The aim is to find the biaxial strain in the (001) plane at which CoNiPd2Ge4 (Pm) has a mean nearest-neighbour distance of 2.4090 Å, to within 0.0006 Å. Each trial setting is calculated with PBEsol using SIESTA. Runs are available at -1, 0, +1 and +2 % and at no other settings.

At 0 %, the starting point, the calculation yields 2.4038 Å.

The value obtained so far is too low. Since stretching a crystal usually moves its atoms apart, the next run uses +1 %, which gives 2.4089 Å.

That is within the tolerance, and the search stops here, after two runs in total.